Among 11 crystals of space group P-6m2, the one with a volume per atom of 15.9 Å³, within 0.3 Å³, was sought. The volume per atom was calculated for one candidate at a time at the PBE+D3(BJ) level with VASP 6.6.1.

The candidates are listed below together with their known mean atomic mass.

\begin{tabular}{lr}
\hline
candidate & mean atomic mass (u) \\
\hline
MoAsF & 63 \\
NbSn3S8 & 59 \\
ScIn2Sb2As & 99 \\
VAsSe4 & 74 \\
VMnS4 & 39 \\
CaLuH2N & 46 \\
Al4B4SbAs3N4 & 35 \\
VMoSe2S2 & 61 \\
Ga2SeS & 63 \\
NbReSe2S2 & 84 \\
Cu2PI & 71 \\
\hline
\end{tabular}

Candidates were selected with the help of earlier results for crystals of space group P-6m2, which show that a higher mean atomic mass mostly coincides with a larger volume per atom.

For NbReSe2S2, the first candidate, the volume per atom was calculated as 19.2 Å³.

A crystal with a lower mean atomic mass was required, since the result was too high. For Cu2PI, with 71 u, the calculation yielded 21.8 Å³.

The value for Cu2PI runs against the assumed trend and lies further from the target, which shows that more than the mean atomic mass is involved. Further candidates were considered. A crystal with a lower mean atomic mass was required, since the result was too high. For CaLuH2N, with 46 u, the calculation yielded 19.9 Å³.

This result is too high, so a crystal with a lower mean atomic mass was chosen next: Al4B4SbAs3N4, whose mean atomic mass is 35 u. It gave 15.8 Å³.

Agreement within the tolerance was thereby obtained, and the search among the crystals was ended after four runs.